### Picking a candidate from crystals that contain calcium by band gap

We are looking among 13 crystals that contain calcium for one with a band gap of 3.19 eV, give or take 0.20 eV. Candidates are calculated one by one with PBE0@PBE in GPAW 26.7.0. Before these calculations, the structures were relaxed with a different method, PBEsol. We already have the mean atomic mass for all candidates, as shown in the table.

```
candidate,structure,mean atomic mass (u)
CaAg2GeO4,I-42m,49.1
SrCaGa2H2F8,I4/mmm,30.1
CaLiAlF6,P312,20.9
Ca3ZnO4,Pmm2,31.2
Ca6AsPN2,P4/mmm,37.4
Ca2OsH6,Fm-3m,30.7
Ca2NbBiO6,Pmm2,47.8
CaCN2,R-3m,20.0
Ca3AsI3,Pm-3m,82.3
CaCl2,Pnnm,37.0
CaZnO2,P4/mmm,34.4
K2Ca2BrCl5,Cmmm,41.6
Ca2PbF6,P-3m1,44.6
```

Within crystals that contain calcium, the band gap is mostly smaller when the mean atomic mass is higher, based on earlier results. We lean on that here.

1. The first candidate is SrCaGa2H2F8, and its band gap comes out at 7.18 eV.
2. Above target, so on to CaAg2GeO4, where the mean atomic mass is higher (49.1 u). It gives 2.70 eV.
3. From the last two runs, a linear estimate suggests a mean atomic mass near 47.0 u. Ca2NbBiO6 is closest among the rest at 47.8 u, and it comes out at 3.31 eV.

This crystal fits the requirement, which wraps up the search after three runs.